Among 13 crystals that contain magnesium, we look for one whose elastic constant C44 is 65.4 GPa, give or take 3.0 GPa, using MACE-MPA-0 in MACE to calculate one candidate after another.

The following table lists the mean nearest-neighbour distance of the candidates, known from earlier calculations.

```
candidate	mean nearest-neighbour distance (Å)
MgZnS2 (R3m)	2.38
MgO (rock salt)	2.13
MgSnPbTe3 (P3m1)	3.12
Mg2Zn3Se5 (R3m)	2.52
Mg2ZnCdSe4 (I-42m)	2.55
MgZrO3 (R-3)	2.06
MgSc4P4O (P-43m)	2.20
MgHg3S2O2 (P3m1)	2.33
MgBe4Au3 (R3)	2.43
Mg2GaCuTe4 (I-42m)	2.69
Mg3ZnSi2O8 (R-3m)	1.80
Mg4TeSe2S (P3m1)	2.59
MgCu2SiO4 (P-3m1)	1.86
```

Among crystals that contain magnesium, a larger mean nearest-neighbour distance has mostly gone with a lower elastic constant C44 in earlier results, and the search uses this to pick candidates. Calculated first, Mg2GaCuTe4 yields an elastic constant C44 of 21.4 GPa. Since the result is too low, the search turns to MgSc4P4O, whose mean nearest-neighbour distance is smaller at 2.20 Å. Its result is 23.7 GPa. That is too low, so the next candidate should have a smaller mean nearest-neighbour distance: Mg3ZnSi2O8, at 1.80 Å. It gives 96.9 GPa. A straight line through the last two results puts the target at a mean nearest-neighbour distance of about 1.97 Å. Of the crystals left, MgZrO3 comes nearest, at 2.06 Å, and gives 63.8 GPa. The value lies within the tolerance, which makes this crystal the answer to the search.